### Exercise: screening crystals that contain lead by maximum zone-centre phonon frequency without LO shift

Problem: among 9 crystals that contain lead, find one with a maximum zone-centre phonon frequency without LO shift within 20.0 cm⁻¹ of 195.9 cm⁻¹. Method: PET-OMAD-S, in UPET, calculating one candidate after another.

For each candidate, the mean atomic mass is known in advance. It is listed here.

| candidate | structure | mean atomic mass (u) |
|---|---|---|
| ZnHg2PbSe4 | R3m | 123.71 |
| Si7Ge4PbC4 | P3m1 | 46.40 |
| SiGe2Pb | R3m | 95.14 |
| SnPbTeSe | R3m | 133.12 |
| Mg2Pb2Te3Se | Fmm2 | 115.60 |
| AlCu6Pb | Pmm2 | 76.93 |
| Rb2PbCl6 | Fm-3m | 65.65 |
| ScPb2PS6 | Fm-3m | 68.27 |
| Si3Ge2PbC2 | Cm | 57.59 |

Since earlier results for crystals that contain lead show the maximum zone-centre phonon frequency without LO shift mostly falling as the mean atomic mass rises, we choose candidates with this in mind.

We start with Mg2Pb2Te3Se. The calculation gives 257.7 cm⁻¹. We are above the target, so we move to ZnHg2PbSe4, with a higher mean atomic mass of 123.71 u. Its result is 201.9 cm⁻¹. We have found the crystal we were looking for, which ends the search.